### Which biaxial strain in the (0001) plane brings Sb2S3 (R-3m) to the wanted band gap?

At which biaxial strain in the (0001) plane does the band gap of Sb2S3 (R-3m) come to 0.285 eV, within 0.004 eV? We run PBE+D3 calculations in PySCF to find out. All structures have already been relaxed with PBE+D3(BJ), and we use them as they are. At present the workflow accepts just the settings -1.5, -1, -0.5 and 0 %.

At 0 %, the first calculation yields 0.203 eV.
At the outermost setting the first run gives a value that is too low. The remaining candidates all lie on one side, and the next run, with -1 %, gives 0.265 eV.
The last two runs define a straight line that meets the target at roughly -1.32 %. We take -1.5 %, the nearest available setting, and obtain 0.287 eV.
That meets the tolerance, and the search for 0.285 eV ends here.

We list the runs from this report in the table below, keeping the order in which they were made.

```
strain (%)	band gap (eV)
0	0.203
-1	0.265
-1.5	0.287
```